Tuning the mean nearest-neighbour distance of GaN (wurtzite) by biaxial strain in the (11-20) plane

At which biaxial strain in the (11-20) plane does the mean nearest-neighbour distance of GaN (wurtzite) come to 1.932 Å, within 0.002 Å? Calculations with Tersoff in LAMMPS 22 Jul 2025 answer this. Runs are available only at the following settings: -1.5, 0, +1.5 and +3 %.

Starting at 0 %, the calculation gives 1.948 Å. The value so far is too high. Since stretching a crystal usually moves its atoms apart, the next setting to try is −1.5 %, and it gives 1.931 Å. The result lies within the tolerance, and the search is finished.